### Selecting crystals that contain titanium by their formation energy

Calculations with r2SCAN in VASP 6.6.1 were used to find which of 13 crystals that contain titanium has a formation energy of -3.2987 eV/atom, within 0.1000 eV/atom. We calculated one candidate at a time.

The table below gives the known mean atomic mass for each candidate.

| candidate | structure | mean atomic mass (u) |
|---|---|---|
| Ti3GeO8 | Pmmm | 28.7 |
| Ti3V2N5 | Immm | 31.6 |
| Hf3TiO8 | P2/m | 59.3 |
| ZrTi2TaN4 | C2/m | 53.0 |
| Hf3Ti2TaN6 | C2/m | 74.7 |
| TiO2 | P4_2/mnm | 26.6 |
| Ti4Cu3O12 | Im-3 | 30.2 |
| TiIr3 | Cu3Au type | 156.1 |
| Ti4MoC2N3 | R3m | 35.3 |
| CsKTiAg2Te4 | Pma2 | 105.1 |
| RbKTiCl6 | F-43m | 42.8 |
| Zr2Hf4TiIrSi8 | Pm | 85.1 |
| TiAl4Co6Mo | I4/mmm | 50.4 |

For crystals that contain titanium, earlier results indicate that the formation energy is mostly higher where the mean atomic mass is higher. The choice of candidates follows this trend. The first candidate was Hf3Ti2TaN6, with a formation energy of -1.8146 eV/atom. The value was too high. The next candidate, TiO2, has a lower mean atomic mass of 26.6 u, and it gave -3.3609 eV/atom. It is therefore the crystal that was looked for. The search required two runs.